The question here is at which thickness of a hydrogen-capped film with (111) faces the electron affinity of Si (diamond) reaches 3.39 eV, within 0.02 eV. I answered it with r2SCAN calculations in GPAW. I should say that runs are possible at 6.3, 9.4, 12.6 and 15.7 Å and at nothing in between.

The first run was at 9.4 Å, with a result of 3.61 eV.

That is too high, and from one run alone it isn't clear which way to go, so the second run was at 6.3 Å. It gave 3.40 eV. That meets the target within the tolerance, so there was no need to go further. In all, the search used two runs.